### A screen of crystals that contain silicon by extinction coefficient at 193 nm

The candidates are 9 crystals that contain silicon, and the target is an extinction coefficient at 193 nm of 2.216, within 0.030. Calculations with r2SCAN+D3(BJ) in VASP treat them one at a time.

Values of the band gap, known from earlier calculations, are given for each candidate in the table below.

\begin{tabular}{lrr}
\hline
candidate & structure & band gap (eV) \\
\hline
SiSe2 & CdI2 type & 0.7 \\
SiSbS3 & R-3 & 1.1 \\
SiTe2 & CdI2 type & 0.0 \\
SiO2 & CdI2 type & 7.2 \\
SiS2 & CdI2 type & 1.7 \\
SiSbTe2S & P1 & 0.9 \\
Si2Sb2TeS5 & P1 & 1.1 \\
SiSbTe3 & R-3 & 0.7 \\
Si2Sb2Te3S3 & P1 & 0.9 \\
\hline
\end{tabular}

Within crystals that contain silicon, those with a larger band gap have mostly shown a lower extinction coefficient at 193 nm in earlier results, and the selection follows this rule. For Si2Sb2TeS5, the first candidate, the result is 1.677. A value that is too low calls for a smaller band gap, so SiTe2, whose band gap is 0.0 eV, is calculated next, giving 2.224. This crystal is the one sought, which ends the search after two runs.